At which thickness of a film with (001) faces does the electron affinity of LiGaO2 (I4_1/amd) equal 3.805 eV, within 0.040 eV? The question is answered by HSE06 calculations in VASP. The crystal structures were relaxed beforehand with PBEsol, a different method from the one used for these values. No settings other than 4.3, 6.4, 8.5 and 10.7 Å are accessible to calculation.

A first calculation at 10.7 Å gives a value of 3.504 eV. The value from the first run was too low, and that run already used an extreme setting. So the search can only go one way. 8.5 Å comes next and gives 3.571 eV. The next run continues in the same direction, to 6.4 Å, as the last step did not go far enough. It gives 3.780 eV. This result lies within the tolerance, and the search ended.